Setting the volume per atom of WMo2Te2Se2S2 (P3m1) through the biaxial strain in the (0001) plane

The question is at which biaxial strain in the (0001) plane the volume per atom of WMo2Te2Se2S2 (P3m1) reaches 20.35 Å³, within 0.06 Å³. It is answered by calculations with PET-OMat-S+D3(BJ) in UPET. At settings other than -3, -2, -1 and 0 %, no runs could be done.

A first run is made at 0 %. It gives 20.88 Å³.

The current result is too high, and stretching a crystal usually gives it more volume. This fixes the side on which the next setting is chosen. At -1 % the calculation gives 20.55 Å³.

By a linear estimate based on the last two runs, the target lies at about -1.6 %. The next run is therefore at -2 %, with the result 20.23 Å³.

The settings -2 % and -1 % are adjacent, and the target of 20.35 Å³ lies between their results, but neither result falls within the tolerance. The closer of the two is -2 %, with 20.23 Å³. Linear interpolation between them reaches the target at about -1.6 %.

All runs of this section are collected in the following table in chronological order.

```
strain (%)  volume per atom (Å³)
0                          20.88
-1                         20.55
-2                         20.23
```